Candidates among crystals of space group R3m for a specified minimum direct gap

Using r2SCAN+rVV10 in VASP, I calculate the minimum direct gap of one candidate at a time, looking among 11 crystals of space group R3m for a value of 1.69 eV within 0.10 eV. Before these calculations, all structures were relaxed with PBEsol.

The table shows the mean atomic mass, which is known for all candidates.

| candidate | mean atomic mass (u) |
|---|---|
| HgPb3Te4 | 167 |
| In2AsP | 84 |
| Ca3SbPO8 | 31 |
| Ca3AsPO8 | 27 |
| YSc3InN5 | 41 |
| Li2Mg2PN | 18 |
| Cd5Se2S3 | 82 |
| Si2GeSn | 62 |
| ScZnAlO4 | 29 |
| Ca3BiPO8 | 38 |
| K3Li3AsP | 31 |

Among crystals of space group R3m, a higher mean atomic mass has mostly gone with a smaller minimum direct gap in earlier results. This guides which candidate I try next. First, Ca3AsPO8: 5.11 eV. Too high. I pick In2AsP, with a higher mean atomic mass of 84 u, and get 0.48 eV. Fitting a straight line to the last two results gives a mean atomic mass of about 69 u. The nearest candidate left is Si2GeSn, at 62 u, which gives 0.17 eV. For Si2GeSn, the value went the wrong way, which shows that the mean atomic mass is only part of the picture. Since the value falls short, I move to a lower mean atomic mass and choose ScZnAlO4 (29 u). The result is 3.78 eV. A linear estimate places the target at about 48 u in mean atomic mass. Among the remaining crystals, YSc3InN5 (41 u) is nearest. Its result is 1.70 eV. The result is close enough to 1.69 eV. I take this crystal as the answer.